The search is for a crystal among 9 crystals of four elements whose minimum direct gap is 5.48 eV within 0.20 eV. Calculations with HSE06 in the unnamed plane-wave code are done for one candidate at a time. All structures were relaxed with PBE before these calculations were carried out. The mean atomic mass is already known for every candidate and is listed below.

```json
[
  {"candidate": "CdHgTeS", "structure": "P-4m2", "mean atomic mass (u)": 118.2},
  {"candidate": "BaMgSeO", "structure": "Pm", "mean atomic mass (u)": 64.2},
  {"candidate": "Ge4Te2SeS", "structure": "P2/m", "mean atomic mass (u)": 82.1},
  {"candidate": "Zr2HfTiSe8", "structure": "P-4m2", "mean atomic mass (u)": 86.7},
  {"candidate": "BaCaHf2O6", "structure": "P4/mmm", "mean atomic mass (u)": 63.0},
  {"candidate": "Sr2ZrHfO6", "structure": "P4/mmm", "mean atomic mass (u)": 54.1},
  {"candidate": "Ba2ScTaO6", "structure": "P4/mmm", "mean atomic mass (u)": 59.7},
  {"candidate": "Ba2SrHf3O9", "structure": "P4/mmm", "mean atomic mass (u)": 69.4},
  {"candidate": "ZrHf2SnO8", "structure": "R3m", "mean atomic mass (u)": 57.9}
]
```

Since earlier results for crystals of four elements show that a smaller minimum direct gap is mostly found together with a higher mean atomic mass, the candidates were chosen accordingly. For ZrHf2SnO8, taken as the first candidate, 4.52 eV is obtained. As the result is below the target, Sr2ZrHfO6 was chosen next for its lower mean atomic mass (54.1 u). This gives 5.33 eV. This crystal meets the tolerance and is the one that was looked for.